Finding a given in-plane Young's modulus within sheets that contain niobium

Among 8 sheets that contain niobium, one with an in-plane Young's modulus of 85.8 N/m, within 1.0 N/m, is sought. Each candidate gets a separate PBEsol calculation in GPAW 26.7.0.

The table lists the mean nearest-neighbour distance for each candidate, taken from earlier calculations.

| candidate | mean nearest-neighbour distance (Å) |
|---|---|
| NbTeSe | 2.647 |
| NbSeS | 2.498 |
| NbSbC2 | 2.083 |
| NbWTe4 | 2.724 |
| Nb2Se3S | 2.511 |
| NbSe2 | 2.586 |
| Nb2SeS3 | 2.476 |
| NbAsSe4 | 2.526 |

Within sheets that contain niobium, earlier results indicate that the in-plane Young's modulus is mostly lower where the mean nearest-neighbour distance is larger. This guides which candidate comes next.

The search starts with NbWTe4, which gives 57.3 N/m.

A smaller mean nearest-neighbour distance should raise the result, so Nb2Se3S (2.511 Å) follows and gives 86.4 N/m.

The search ends here. This crystal meets the target of 85.8 N/m.